Controlling the volume per atom of TaSbO5 (I4mm) with the pressure

The question here is at which pressure the volume per atom of TaSbO5 (I4mm) comes to 17.462 Å³, to within 0.070 Å³. Calculations with PBEsol in VASP are used to find it. Calculations can be run only at the settings 0, 2.5, 5, 7.5 and 10 GPa.

A first run at 0 GPa gives a value of 18.566 Å³.

We know that pressure lowers the volume per atom. With the current value too high, this points to 5 GPa as the next setting, and the run there gives 17.849 Å³.

By a linear estimate through the last two runs, the target lies near 7.7 GPa. The run at 7.5 GPa, the nearest available setting, gives 17.508 Å³.

With this, the target of 17.462 Å³ is met within the tolerance, and we stop.

The following table gathers every run discussed so far, listed in the order in which they were performed.

| pressure (GPa) | volume per atom (Å³) |
|---|---|
| 0 | 18.566 |
| 5 | 17.849 |
| 7.5 | 17.508 |